Search across 11 crystals that contain sulfur. Target minimum direct gap: 1.19 eV ± 0.10 eV. Each candidate is run with G0W0@PBE in VASP. All structures were relaxed with LDA before these calculations.

Mean atomic mass is already known for all candidates:

```
candidate     structure  mean atomic mass (u)
GeS2              I-42d                 45.58
K2S        antifluorite                 36.75
Sc2SeS2           I-4m2                 46.60
Ga2S3              Imm2                 47.13
NaTaSO2          P4/mmm                 53.60
GaInS3               Cm                 56.14
FeS2               Pnnm                 39.99
SiS2              I-42d                 30.74
PbS           rock salt                119.63
Be3CdSe3S           R3m                 51.05
FeAsS            P2_1/c                 54.28
```

Among crystals that contain sulfur, earlier results link a higher mean atomic mass to a smaller minimum direct gap in most cases. The search uses this to pick the next candidate.

Starting point Sc2SeS2, result 1.65 eV. Result too high. Next candidate FeAsS, mean atomic mass 54.28 u, higher than before. Result 1.17 eV. This crystal meets the target within tolerance. The search stops here.